The density of NaBr (rock salt) as a function of share of Na replaced by K: work so far

Using PBEsol in Quantum ESPRESSO, we search for the share of Na replaced by K that brings the density of NaBr (rock salt) to 2.990 g/cm³, accepting any result within 0.020 g/cm³. The calculations can be done at 0, 25, 50, 75 and 100 % and at no other settings.

The search begins at 0 %, with a result of 3.275 g/cm³. The first run already used the setting at the end of the range, and its value came out too high. Only settings on one side remain, so the next run used 50 %, which gave 2.977 g/cm³. This lies close enough to the target value of 2.990 g/cm³, so no further runs are needed.